# Search over biaxial strain in the (001) plane for a target maximum zone-centre phonon frequency without LO shift in TiSi (Pnma)

We looked for the biaxial strain in the (001) plane at which TiSi (Pnma) has a maximum zone-centre phonon frequency without LO shift of 473.0 cm⁻¹, to within 1.0 cm⁻¹, using PBEsol in the unnamed plane-wave code. Only the settings -0.5, 0, +0.5 and +1 % were available for the runs.

Starting at 0 %, we obtained 464.8 cm⁻¹.

Because the value was too low and one run gave no direction, we made a second run at +0.5 %. It came out at 457.2 cm⁻¹.

A linear estimate from the last two runs gave about -0.54 %. At -0.5 %, the nearest available setting, the result was 472.4 cm⁻¹.

That result met the target of 473.0 cm⁻¹, and no further runs were made.

All runs described above are listed below in the order in which they were made.

```
strain (%)  max. phonon at Γ, no LO shift (cm⁻¹)
0                                          464.8
0.5                                        457.2
-0.5                                       472.4
```